We look for the share of C replaced by Si that brings the density of C (diamond) to 3.51 g/cm³ within 0.06 g/cm³, using PBEsol in VASP 6.6.1. Only 0, 25, 50, 87.5 and 100 % are available as settings for the runs.

The first run, at 87.5 %, gives 2.52 g/cm³.
The value is too low. A single run cannot show the direction, so a second run at 100 % follows and gives 2.32 g/cm³.
A linear estimate puts the target at about 26 %. The closest available setting is 25 %, which yields 3.35 g/cm³.
We continue in the same direction to 0 % and get 3.55 g/cm³.
We accept this result, since it falls within the tolerance around the target 3.51 g/cm³. The search ends after four runs.